Among 13 crystals of three elements, a crystal is sought whose band gap equals 2.7 eV to within 0.2 eV. Candidates are calculated one after the other with LDA in Quantum ESPRESSO. The crystal structures used here had previously been relaxed with PBE. The known mean atomic masses of the candidates are listed in the table below.

```
candidate         mean atomic mass (u)
Zn4TeSe3 (P-43m)                 78.25
CaMgTe4 (P2_1/c)                 95.80
Pd8PI (P-4)                     100.92
SiGeSn2 (P3m1)                   84.53
ZrTiO4 (P-4m2)                   33.85
MgZn2O3 (Cmc2_1)                 33.84
TiWO4 (Cmmm)                     49.28
AlPt2O4 (spinel)                 68.73
RbBrO3 (R3m)                     42.67
Ta4NbC5 (I4/mmm)                 87.68
Pb2SeS (R-3m)                   131.36
Si3Ge3N8 (C2)                    29.59
BaSrF4 (R-3m)                    50.16
```

The choice is guided by earlier results for crystals of three elements, in which those with a higher mean atomic mass mostly have a smaller band gap.

Starting with MgZn2O3, the calculation gives a band gap of 1.3 eV. The result lies below the target. Moving to a lower mean atomic mass, the next candidate is Si3Ge3N8, at 29.59 u, and it gives 2.7 eV. This crystal is therefore the one sought, and the search ends.